Task: find the strain along [100] under uniaxial stress that gives VMo4 (Fmmm) a mean nearest-neighbour distance of 2.628 Å, within 0.001 Å. The answer comes from PET-OMAD-S calculations done in UPET 0.3.1. Runs can only be done at -4.5, -3, -1.5 and 0 %.

Starting at 0 %, the calculation gives 2.640 Å. The current result is too high, and stretching a crystal usually moves its atoms apart. The search therefore continues with -1.5 %, which gives 2.634 Å. A straight line through the last two runs reaches the target at about -3.0 %. The nearest available setting is -3 %, which gives 2.628 Å. That meets the target within the tolerance, so the search finishes with three runs.